The question addressed here is at which share of Si replaced by Ge the density of SiC (wurtzite) reaches 3.647 g/cm³, within 0.100 g/cm³. It is answered by PET-OMat-S calculations in UPET. Only the settings 0, 16.7, 50, 83.3 and 100 % are accessible to the calculations.

A first calculation at 0 % gives 3.170 g/cm³. The search began at an extreme of the available settings. The value obtained there was too low, which leaves only settings on one side. Of these, 50 % is taken next and gives 4.575 g/cm³. A straight line through the last two runs reaches the target at about 17 %. The nearest available setting, 16.7 %, gives 3.663 g/cm³. The target, 3.647 g/cm³, is thus reached within the tolerance after three runs.